For MgO (rock salt), the share of O replaced by F is sought at which the lattice parameter a comes to 4.2428 Å, with a tolerance of 0.0040 Å. Each run is an r2SCAN calculation in VASP 6.6.1. Calculations are available only at 0, 3.7, 6.25 and 12.5 %.

Beginning at 3.7 %, the calculation returns 4.2237 Å. The value falls short of the target, but one run alone does not reveal the direction to go. A second run at 12.5 % gives 4.2834 Å. A straight line through the last two runs reaches the target at about 6.5 %. The nearest available setting is 6.25 %, which gives 4.2425 Å. At 6.25 %, the value is 4.2425 Å, within the tolerance of the target. This completes the search after three runs.